Finding the pressure that gives KMg4As2P (P4/mmm) a target lattice parameter c

We want the lattice parameter c of KMg4As2P (P4/mmm) to come to 9.643 Å, give or take 0.030 Å, and we look for the pressure that does this. Each run is a PET-OMAD-S calculation in UPET. Only 0, 1, 2, 3 and 4 GPa can be chosen as settings for a run.

The first run, at 2 GPa, gives 9.743 Å.

The value so far is too high. Since pressure usually shortens the lattice parameters, the next run uses 3 GPa, which gives 9.625 Å.

This is close enough to 9.643 Å, so the search is complete after two runs.

By interpolation, the setting for exactly 9.643 Å is about 2.85 GPa.